Which of 11 films with (10-10) faces has a surface energy of 2.5 J/m², within 0.1 J/m²? I calculated the surface energy with PBE in GPAW 26.7.0, one candidate at a time.

I started from earlier calculations, which provide the mean nearest-neighbour distance of every candidate, as listed below.

```
candidate        crystal structure    film  mean nearest-neighbour distance (Å)
CoGe2(10-10)             CdI2 type   5.3 Å                                2.397
ZnPbSeS(10-10)              P6_3mc   6.8 Å                                2.513
FeBC(10-10)                 P6_3mc   7.1 Å                                1.744
Al3Cu2(10-10)                P-3m1  10.8 Å                                2.481
Al6CuPt2(10-10)              P-3m1   7.2 Å                                2.477
Ti2CrN3(10-10)               P-3m1  10.4 Å                                1.979
CuPt(10-10)                   R-3m   3.9 Å                                2.569
Zn(10-10)                      hcp  11.4 Å                                2.626
TiTaB2(10-10)                 R-3m   5.6 Å                                2.082
AlCu(10-10)                   R-3m   4.0 Å                                2.508
HfTi2C3(10-10)               P-3m1  10.9 Å                                2.109
```

Among films with (10-10) faces, earlier results suggest that a larger mean nearest-neighbour distance mostly goes with a lower surface energy. That gave me a way to choose.

The first candidate is TiTaB2(10-10), and its surface energy comes out as 2.2 J/m². Since the value is too low, I chose Ti2CrN3(10-10), with a mean nearest-neighbour distance of 1.979 Å, which is smaller. The result is 2.5 J/m². This crystal fits the target of 2.5 J/m², and I stopped there after two runs.